The task is to find which of 14 crystals that contain niobium has a longitudinal speed of sound of 4.9 km/s, within 0.1 km/s. The longitudinal speed of sound is calculated one candidate at a time with PBEsol in the unnamed plane-wave code. The table below gives the mean atomic mass of each candidate, which was known in advance.

| candidate | structure | mean atomic mass (u) |
|---|---|---|
| Nb2CoNi2Si4 | P3m1 | 52.7 |
| NbW4Mo | C2/m | 154.0 |
| HfTiNbN3 | I4mm | 60.2 |
| NbC | rock salt | 52.5 |
| TaNbW2 | Heusler | 160.4 |
| Ta3Nb | P4/mmm | 158.9 |
| HfNb3N4 | P-6m2 | 64.2 |
| Nb3W5 | Im-3m | 149.7 |
| TiNbSi4 | F222 | 42.2 |
| Na2TaNbO6 | P4/mmm | 41.6 |
| Nb3W | Fm-3m | 115.6 |
| TaNbMoP3 | P-6 | 77.1 |
| TiTa2NbN4 | Pmm2 | 69.8 |
| TaNbRuC | P-6m2 | 96.7 |

Earlier results for crystals that contain niobium show that those with a higher mean atomic mass mostly have a lower longitudinal speed of sound. That gives a sensible way to choose which candidate to try.

The search begins with TiNbSi4. Its longitudinal speed of sound is 8.3 km/s. That is too high, so the next candidate should have a higher mean atomic mass: Nb3W5, with a mean atomic mass of 149.7 u. It gives 5.2 km/s. A straight line through the last two results puts the target at a mean atomic mass of about 160.1 u. Of the crystals left, TaNbW2 comes nearest (160.4 u), and it gives 4.8 km/s. That is close enough to 4.9 km/s, so the search stops with this crystal.